**Choosing the strain along [0001] under uniaxial stress that gives WMoTe2S2 (P-6m2) a wanted density**

At which strain along [0001] under uniaxial stress does the density of WMoTe2S2 (P-6m2) come to 8.079 g/cm³, within 0.007 g/cm³? This is answered with calculations in VASP 6.6.1, using PBE+D3(BJ). The available settings are limited to -1, -0.5, 0, +0.5 and +1 %.

The search starts at 0 %. The result is 8.120 g/cm³. The last value was too high. It is known that stretching a crystal usually lowers its density. We therefore try +0.5 %. With this setting the result is 8.084 g/cm³. The result falls inside the tolerance. The search is complete.